Tuning the band gap of Sb4Se3S3 (single layer) through the biaxial strain in its plane

This search looks for the biaxial strain in its plane at which the band gap of Sb4Se3S3 (single layer) equals 1.28 eV, with a tolerance of 0.01 eV. The calculations are done with r2SCAN in VASP. All structures had been relaxed with PBE before these calculations. Runs can be performed at -1, 0, +1 and +2 % and at no other settings.

The search begins at 0 %, which gives 1.26 eV. Since the value is too low and one run cannot indicate the direction, +2 % is tried next and gives 1.13 eV.

As the previous step went in the wrong direction, the next run is made on the other side, at -1 %. It gives 1.29 eV. The target was 1.28 eV. This result is within the tolerance, so no further run is needed. Exactly 1.28 eV would correspond, by interpolation, to about -0.67 %.